## Mean nearest-neighbour distance of InSb (Pmmn) as a function of biaxial strain in the (100) plane

The runs below seek the biaxial strain in the (100) plane at which InSb (Pmmn) has a mean nearest-neighbour distance of 3.0293 Å, within 0.0005 Å. All of them were carried out with MACE-MPA-0 in MACE. The settings available for runs are -0.5, 0, +0.5 and +1 %, and each run uses exactly one of them.

Starting at -0.5 %, the value obtained is 3.0265 Å. The value so far was too low, and since stretching a crystal usually moves its atoms apart, the search moved to +0.5 %, which gave 3.0330 Å. Drawing a straight line through the two most recent results puts the target at about -0.07 %. The closest setting that can be used is 0 %, which gives 3.0294 Å. That result lies close enough to the target of 3.0293 Å, and no further runs were needed.